At which thickness of a film with (100) faces does the mean nearest-neighbour distance of MoP2 (C2/m) reach 2.3930 Å, to within 0.0009 Å? Calculations with PBEsol in GPAW can answer that. The search is confined to 3.7, 7.4, 11.1 and 14.7 Å, as these are the only settings at which runs can be made.

The first run, at 11.1 Å, gives 2.3958 Å. That is too high, and one run does not show which way to go, so a second run is made at 14.7 Å. It gives 2.3936 Å. With that, the target of 2.3930 Å is met within the tolerance after two runs.